The aim here is to find the strain along [1-100] under uniaxial stress at which ZrHfCrN3 (P3m1) has a volume per atom of 10.87 Å³, give or take 0.01 Å³, using calculations with PET-OMat-S in UPET. Only certain settings are open to the calculations here, namely -0.75, 0, +0.75 and +1.5 %.

At 0 %, the starting point, the result is 10.80 Å³. At this point the value is too low. It is well established that stretching a crystal usually gives it more volume, so +1.5 % is the sensible next step. It gives 10.87 Å³. The result is within the tolerance, so the search finishes after two runs.